The question here is at which biaxial strain in the (001) plane the maximum atomic spin moment of Y2Fe5Ni5 (Amm2) reaches 2.46 μB, within 0.01 μB. I answer it with calculations using PBE in VASP. For reference, the settings that can be run are 0, +1, +2 and +3 %. Values in between cannot be computed directly.

Starting at 0 %, the calculation gives 2.42 μB.
Only one direction is open now. The first run used the setting at the edge of the range and fell short, so the next run uses +1 %. Its result is 2.46 μB.
The target of 2.46 μB is now met within the tolerance, so the search ends after two runs.